ZnTe (wurtzite): steering its minimum direct gap with the thickness of a film with (10-10) faces

Calculations with PBEsol in VASP are used to find the thickness of a film with (10-10) faces at which the minimum direct gap of ZnTe (wurtzite) comes to 2.21 eV, within 0.03 eV. The available runs cover 3.7, 7.4, 11.1 and 14.8 Å and nothing in between.

The search opens at 14.8 Å, where the result is 1.56 eV. With the first run at an extreme setting already falling short, the search can move in one direction only. It continues with 11.1 Å and obtains 1.66 eV.

The result is closer, but not yet at the target, so we continue to 7.4 Å and get 1.76 eV. Since the last step helped but fell short, the next run is at 3.7 Å, further in the same direction. It returns 2.20 eV. The value meets the target of 2.21 eV within the tolerance. The search is complete after four runs.